The aim is to find which of 10 films with (110) faces that contain niobium has a density of states near the Fermi level of 1.358 states/eV per atom, within 0.010 states/eV per atom. The density of states near the Fermi level is calculated for one candidate at a time with PBEsol in GPAW 26.7.0. The mean nearest-neighbour distance of each candidate, known from earlier calculations, is listed in the following table.

```
candidate        crystal structure                    film  mean nearest-neighbour distance (Å)
TaNbC2(110)                 P4/mmm                   6.7 Å                                2.148
Ta2NbC3(110)                     –  9 Å, Nb at the surface                                2.155
Nb(110)                        bcc                  18.5 Å                                2.793
NbWGe4(110)                   C2/m                   6.2 Å                                2.635
TiNbC2(110)                 P4/mmm                   6.6 Å                                2.132
TiNbSi2Ge2(110)               F222                   4.2 Å                                2.550
TaNb2CN2(110)                 I4mm                   6.6 Å                                2.118
NbC(110)               zinc blende                  10.2 Å                                2.034
ZrHfNbN3(110)                 I4mm                   4.5 Å                                2.186
ScNbSi4(110)                  F222                   6.4 Å                                2.472
```

The choice was guided by a trend found in earlier results for films with (110) faces that contain niobium: where the mean nearest-neighbour distance is larger, the density of states near the Fermi level is mostly higher as well.

Starting with Ta2NbC3(110), the calculated value is 0.350 states/eV per atom. To raise the result, a candidate with a larger mean nearest-neighbour distance is selected: Nb(110) (2.793 Å), giving 1.353 states/eV per atom. As the result lies within the tolerance, the search ended with this crystal.